Searching crystals of two elements for a wanted Young's modulus

Using PET-OMAD-S in UPET, we calculate the Young's modulus of 14 crystals of two elements, one at a time, until we find one at 504.8 GPa within 20.0 GPa.

Earlier calculations give us a starting point: the volume per atom of each candidate, shown in the table below.

```
candidate    structure  volume per atom (Å³)
Be2Pd3          I4/mmm                 11.67
TaW2              Fmmm                 16.26
AlAg         NiAs type                 16.10
SiO2            rutile                  7.86
YP           rock salt                 21.98
BiSb         rock salt                 31.24
TiSe           WC type                 16.47
Ca2Bi           I4/mmm                 32.01
RbSb2      cubic Laves                 31.69
Mn2B            I4/mcm                  8.50
NaW7             P-4m2                 15.99
CuPd3       Cu3Au type                 13.81
Si7C             P-4m2                 17.24
Te5Se3          I4/mmm                 27.39
```

Among crystals of two elements, a larger volume per atom usually goes with a lower Young's modulus, according to earlier results. This helps us decide which candidate to try next. The search opens with TiSe, whose calculated Young's modulus is 212.2 GPa. We are too low, which points to a crystal with a smaller volume per atom. With 8.50 Å³, Mn2B fits, and it gives 425.4 GPa. The result is below the target. We therefore move to a smaller volume per atom and try SiO2 (7.86 Å³), which gives 491.7 GPa. This is the crystal we were looking for.